At what biaxial strain in the (001) plane does the mean nearest-neighbour distance of IrW (Pmma) reach 2.697 Å, within 0.002 Å? This is determined by calculations with PBEsol in VASP 6.6.1. Runs may be made at -0.75, 0, +0.75 and +1.5 %. No other settings are possible.

A first run is made at +0.75 %. It gives 2.731 Å.

As stretching a crystal usually moves its atoms apart, and the present result is too high, the setting -0.75 % lies on the appropriate side. Its run gives 2.698 Å.

This value meets the tolerance, and no further runs are needed.